I wanted to know at which strain along a shortest lattice vector under uniaxial stress the mean nearest-neighbour distance of Ga6TeSe2S3 (single layer) would come to 2.4157 Å, within 0.0007 Å. This was worked out with r2SCAN calculations in VASP. Runs were possible only at the settings -1.6, -0.8, 0, +0.8 and +1.6 %, so the calculations were limited to these values.

I started at 0 %, which gave 2.4223 Å. At this point the value was too high. From physics, stretching a crystal usually moves its atoms apart. Following this, -1.6 % was run next and gave 2.4090 Å. The last two runs, joined by a straight line, pointed to about -0.79 %. Since the nearest available setting was -0.8 %, the run was made there. It gave 2.4161 Å. This was within the tolerance of the target, so the search ended.

For reference, the runs from this section were collected in the following table in the order they were made.

| strain (%) | mean nearest-neighbour distance (Å) |
|---|---|
| 0 | 2.4223 |
| -1.6 | 2.4090 |
| -0.8 | 2.4161 |